Among 11 crystals that contain tin I want to find one with a minimum direct gap of 2.25 eV, within 0.08 eV. The minimum direct gap is computed with SCAN in VASP 6.6.1 for one candidate after another. The table below lists the mean atomic mass of each candidate, which is already known.

| candidate | mean atomic mass (u) |
|---|---|
| SnBr2 (rutile) | 92.84 |
| ZrTiSn2O6 (P4mm) | 47.25 |
| Si6GeSn5 (Cm) | 69.56 |
| TiSnO4 (Cc) | 38.43 |
| CsSnI2Br (P4/mmm) | 117.06 |
| Cs2SnBr6 (Fm-3m) | 95.99 |
| ZrGeSn2Se4S4 (C2) | 70.45 |
| ZrGe2SnO8 (Cmmm) | 40.27 |
| GeSnSeS (R3m) | 75.59 |
| Cs2SnI6 (Fm-3m) | 127.33 |
| Sn3N4 (I-43d) | 58.88 |

Earlier results tell me that, for crystals that contain tin, the minimum direct gap mostly goes down when the mean atomic mass goes up. This guides which candidate I try next.

For CsSnI2Br, the first candidate, I find 0.37 eV.

That is too low, so I turn to a crystal with a lower mean atomic mass: GeSnSeS, at 75.59 u. It gives 0.41 eV.

Since the value lies below the target, I choose a crystal with a lower mean atomic mass. This is TiSnO4 (38.43 u), which gives 4.50 eV.

A linear estimate from the last two runs gives a mean atomic mass of about 58.87 u. The closest candidate still available is Sn3N4, at 58.88 u, and it comes out at 0.46 eV.

From a linear estimate based on the last two results, the target should lie near a mean atomic mass of 49.82 u. The closest remaining candidate is ZrTiSn2O6 (47.25 u). It gives 2.23 eV.

This is close enough to the target of 2.25 eV, so I stop here with this crystal after five runs.